# Finding the strain along [001] under uniaxial stress for a target volume per atom in VGa3 (Pm-3n)

At which strain along [001] under uniaxial stress does the volume per atom of VGa3 (Pm-3n) come to 15.778 Å³? The answer is found by calculations with PBEsol in GPAW 26.7.0. A deviation of up to 0.020 Å³ is accepted. Runs are possible only at the following settings: -1.6, -0.8, 0, +0.8 and +1.6 %.

A first calculation is made at +1.6 %. It returns 15.831 Å³. The value so far is too high. Since stretching a crystal usually gives it more volume, the next setting is taken from the side this points to. That setting is +0.8 %. It gives 15.748 Å³. The target of 15.778 Å³ lies between the results for +0.8 % and +1.6 %. These two settings are neighbours in the available range. Neither result is within the tolerance. The closest is +0.8 %, with 15.748 Å³. A straight line between the two results reaches the target at about +1.09 %.